This workflow searches for the thickness of a film with (001) faces that brings the maximum atomic spin moment of LaMnSi2 (Cmcm) to 2.89 μB (tolerance 0.02 μB). Each run is a PBEsol calculation in the unnamed code. No intermediate settings are available, as runs are limited to 4, 6, 8 and 10 Å.

At 10 Å, the initial run yields 2.59 μB. With the first run at the limit of the range giving too low a value, the remaining settings all lie on one side of it. Of these, 6 Å is taken next. The result is 2.64 μB. The last step went the right way but not far enough, so the next run is at 4 Å. It gives 2.90 μB. As this falls within the tolerance, the search is complete after three runs.